### Which pressure gives In2AsP (P-4m2) the density we want?

The task is to find the pressure at which In2AsP (P-4m2) has a density of 5.278 g/cm³, within 0.008 g/cm³. I use PBEsol in Quantum ESPRESSO 7.5 for the calculations. For this exercise, runs are possible at 0, 0.5, 1 and 2 GPa only.

At 2 GPa, the first result is 5.374 g/cm³. The current result is too high. I use the fact that pressure raises the density to choose the side, and run 0.5 GPa. The result is 5.256 g/cm³.

According to a linear estimate from the last two runs, about 0.78 GPa should hit the target. The nearest available choice is 1 GPa. It yields 5.296 g/cm³. No setting reaches the target within the tolerance. The neighbouring settings 0.5 GPa and 1 GPa give results on either side of 5.278 g/cm³, but neither is close enough. The closest is 1 GPa, with 5.296 g/cm³. A straight line between the two results reaches 5.278 g/cm³ at about 0.77 GPa.

I summarize the runs described so far in this table, keeping the order in which they were done.

```json
[
  {"pressure (GPa)": 2, "density (g/cm³)": 5.374},
  {"pressure (GPa)": 0.5, "density (g/cm³)": 5.256},
  {"pressure (GPa)": 1, "density (g/cm³)": 5.296}
]
```